**Which of the crystals that contain arsenic has the wanted Young's modulus**

Among 9 crystals that contain arsenic, which has a Young's modulus of 89.4 GPa? We accept a deviation of 8.0 GPa. The Young's modulus comes from MACE-MPA-0 calculations in MACE, one candidate at a time.

Earlier calculations give the volume per atom of each candidate:

| candidate | volume per atom (Å³) |
|---|---|
| AlGa2BAs4 (Cm) | 21.1 |
| MgHgPb2As4 (I-4) | 30.4 |
| B3AsP2 (Cm) | 12.5 |
| ZrZn4Bi2As2 (P4/mmm) | 23.5 |
| Mg4CdHgAs4 (Pm) | 22.4 |
| GaIn3As3P (Amm2) | 27.5 |
| Mo2AsP (Pmm2) | 15.0 |
| Al3SbAs2 (Cmcm) | 20.0 |
| CoCuAs2P2 (P-1) | 15.9 |

A guide for crystals that contain arsenic: when the volume per atom is larger, the Young's modulus is mostly lower. Earlier results show this.

1. First comes ZrZn4Bi2As2, with a result of 38.4 GPa.
2. That is too low. So we take a crystal with a smaller volume per atom: AlGa2BAs4, at 21.1 Å³. It gives 91.2 GPa.

So this crystal is the one. The search took two runs.